In this example we search for a value of the biaxial strain in the (001) plane. At that value, the volume per atom of MnNiP2S6 (C2) should be 18.109 Å³, give or take 0.070 Å³. We use rev-vdW-DF2 in VASP for every run. Keep in mind that only a few settings are available. They are -3.6, -2.4, -1.2 and 0 %.

At 0 %, the first calculation yields 18.977 Å³. The current value is too high. Here the physics helps, since stretching a crystal usually gives it more volume. The next setting is therefore -1.2 %. It gives 18.620 Å³. The last two runs define a straight line. That line hits the target near -2.9 %. We run at -2.4 %, the nearest setting, and obtain 18.264 Å³. The direction was correct, but the step was too small. So we try -3.6 %. The result is 17.917 Å³. We are left with two neighbouring settings, -3.6 % and -2.4 %. Their results enclose the target, 18.109 Å³. Still, neither is close enough. The best we have is -2.4 %, which gives 18.264 Å³. A linear estimate puts the target at about -2.9 %.